# Screening of crystals of three elements for a target effective hole mass

For 14 crystals of three elements, the effective hole mass is computed one by one with PBE using CP2K, until a value of 0.447 mₑ within 0.070 mₑ is found. The calculations were performed on structures previously relaxed at the PBEsol level. The table below lists the candidates together with their band gap, as obtained in earlier calculations.

```
candidate  structure  band gap (eV)
SrCa3O4         R-3m           3.47
ZnCd2S3           C2           1.37
Li2PtH4       I4/mmm           1.74
K3IBr2        I4/mmm           4.07
Zn2CdS3         P3m1           1.48
Zr2SiN4         Imma           0.77
ZrCdO3           R3c           2.67
Sc2AlN3         C2/m           0.39
Y3NbO7          Cmcm           2.86
Ga3InN4         Amm2           0.83
SnSiO4          P321           2.31
ScBN2           P3m1           1.99
BaPS3         P2_1/c           3.11
SrWS4         I4_1/a           1.16
```

Earlier results for crystals of three elements show that a larger band gap mostly goes with a larger effective hole mass. This is used to guide the choice of candidates.

For ZrCdO3, the first candidate, an effective hole mass of 2.316 mₑ is calculated. The value exceeds the target. Next, Sc2AlN3 is chosen for its smaller band gap (0.39 eV), and 0.400 mₑ is obtained. This is the crystal that was sought, and the search ends after two runs.